We search 9 crystals of four elements for one with a minimum direct gap of 1.03 eV, within 0.08 eV. Each candidate is calculated in turn with r2SCAN in VASP.

The table below lists the mean nearest-neighbour distance of each candidate, taken from earlier calculations.

| candidate | structure | mean nearest-neighbour distance (Å) |
|---|---|---|
| CuSiAsS | R3m | 2.217 |
| RbLaTiO4 | I4mm | 2.188 |
| AlIn3AsP3 | P3m1 | 2.497 |
| ZnCd2HgS4 | Pm | 2.443 |
| KNaNb2O6 | R3 | 2.041 |
| Zn2Hg2SnS5 | Imm2 | 2.434 |
| SrTi2PbO6 | I4mm | 2.044 |
| Zn2BeTeS2 | Imm2 | 2.313 |
| SrMgTi2O6 | I4mm | 1.939 |

Earlier results for crystals of four elements show that those with a larger mean nearest-neighbour distance mostly have a smaller minimum direct gap. This guides the choice of candidates.

Our first choice is SrMgTi2O6, with a result of 3.02 eV. We need a lower value, so we choose Zn2Hg2SnS5 with its larger mean nearest-neighbour distance of 2.434 Å. It gives 1.50 eV. The result is above the target. Next is AlIn3AsP3, with a larger mean nearest-neighbour distance of 2.497 Å, which gives 1.07 eV. The search ends here, since this crystal is the one sought.